This section determines the biaxial strain in the (010) plane for which Ge4Sn3Te7 (C2/m) attains an in-plane stress of 2.3 GPa, to within 0.3 GPa, using r2SCAN calculations in VASP. For this question, the available settings are -3, -1.5, +1.5 and +3 %. Runs at any setting in between cannot be made.

As a starting point, a run at +1.5 % yields 1.4 GPa. So far the value is too low. Since more stretching needs more tensile stress, the next setting should lie on the side that corrects this, and +3 % was chosen. It gave 2.2 GPa. This is close enough to the target to end the search, which took two runs in total.